# Which thickness of a film with (100) faces gives Al2O3 (C2/m) the minimum direct gap we want?

I want the minimum direct gap of Al2O3 (C2/m) to come to 4.642 eV, within 0.010 eV, and I search for the thickness of a film with (100) faces that achieves this with revPBE+D3(BJ) calculations in CP2K. Before these calculations, I relaxed the crystal structures with a different method, PBEsol. For this exercise, runs are possible at 5.7, 11.5, 17.2 and 22.9 Å only.

At 22.9 Å, the first result is 4.710 eV.

My first run already used a setting at one end of the range, and its value came out too high. That leaves only settings on one side, so I try 11.5 Å next. It gives 4.648 eV.

That is close enough to 4.642 eV, and the search ends.